**A search over the biaxial strain in the (001) plane for a wanted volume per atom of GaIn3As2P2 (Cm)**

We look for the biaxial strain in the (001) plane that brings the volume per atom of GaIn3As2P2 (Cm) to 25.08 Å³ within 0.06 Å³, calculating with PET-MAD-S 1.6 in UPET. We can perform runs at -2, -1, 0, +1 and +2 %, but at no other settings.

A first calculation at 0 % returns 25.60 Å³.

So far the result is too high. It is known that stretching a crystal usually gives it more volume. The search therefore continues with −2 %, and the calculation returns 25.06 Å³.

With this the target of 25.08 Å³ is met within the tolerance, and the search is complete.